The band gap of SiO2 (P3_221) as a function of thickness of a film with (0001) faces

I sought the thickness of a film with (0001) faces at which the band gap of SiO2 (P3_221) comes to 3.37 eV with a tolerance of 0.01 eV, running LDA calculations in GPAW at several settings. Before these calculations, I relaxed the structures with a different method, PBE. The available data are limited to the settings 5.5, 7.4, 9.2 and 11 Å.

I started the search at 9.2 Å, where the value comes out as 3.52 eV. Being above the target, this result calls for a second run to establish the direction. At 7.4 Å I obtain 3.44 eV. The last step went in the right direction but not far enough, so I moved further, to 5.5 Å. This gives 3.37 eV. With this result inside the tolerance, no further runs are needed. The search took three runs.